We look for the thickness of a film with (110) faces that brings the electron affinity of Li2O (antifluorite) to 1.505 eV. A deviation of 0.020 eV is allowed. The method is PBE, in VASP 6.6.1. The choice of setting is limited to 4.9, 8.2, 11.5 and 14.7 Å.

Start at 11.5 Å. The result is 1.441 eV. This is too low. One run does not show which way to go. So a second run is made at 4.9 Å. It gives 1.738 eV.

One result at 4.9 Å and one at 11.5 Å lie on either side of the target. So we run at 8.2 Å. The result is 1.492 eV. This is within the tolerance. The search ends.

The table gives every run from above, in the order of calculation.

```
thickness (Å)  electron affinity (eV)
11.5                            1.441
4.9                             1.738
8.2                             1.492
```